The question here is which strain along [010] under uniaxial stress brings the uniaxial stress of HfTi3C2N2 (Pmm2) to -20.35 GPa within 2.00 GPa. It is answered with PET-OMAD-S calculations in UPET. At settings other than -3, -1.5, +1.5 and +3 %, no runs could be done.

The first run, at +1.5 %, gives 7.43 GPa.

Up to this point the value was too high. It is known that more stretching needs more tensile stress, so the search moved to -3 % and obtained -19.61 GPa. The difference from the target is within the tolerance, and the search was complete after two runs.